Among 8 antimony-doped crystals, one was sought whose maximum gap near the Fermi level came to 2.9 eV, to within 0.1 eV. The candidates were calculated one by one with r2SCAN, using the unnamed code.

For each candidate, the distance to the site's neighbours was available from previous calculations, as the table shows.

| candidate | crystal structure | defect | mean distance to neighbours (Å) |
|---|---|---|---|
| Hf2SiSnO8 | I-4m2 | Sb-doped, cell of 48 atoms | 1.94 |
| Si5Ge6Sn | C2 | Sb-doped, cell of 48 atoms | 2.65 |
| Cd5Hg2Te6Se | Imm2 | Sb-doped, cell of 28 atoms | 2.76 |
| In2Ge2O7 | Fd-3m | Sb-doped, cell of 44 atoms | 1.97 |
| Si3Ge4Sn | P-43m | Sb-doped, cell of 32 atoms | 2.62 |
| SiGe6 | R-3m | Sb-doped, cell of 42 atoms | 2.64 |
| ZrTi2Pb3O9 | Cmm2 | Sb-doped, cell of 30 atoms | 1.94 |
| CuCSN | R3m | Sb-doped, cell of 32 atoms | 2.08 |

The selection was guided by earlier results for antimony-doped crystals, in which the maximum gap near the Fermi level was mostly smaller where the distance to the site's neighbours was larger. A first calculation, for Sb-doped Si5Ge6Sn, gave a maximum gap near the Fermi level of 0.7 eV. The result fell short of the target, and a candidate with a smaller distance to the site's neighbours was chosen, Sb-doped Hf2SiSnO8 at 1.94 Å. This gave 2.9 eV. This crystal was therefore the one sought, and the search ended after two runs.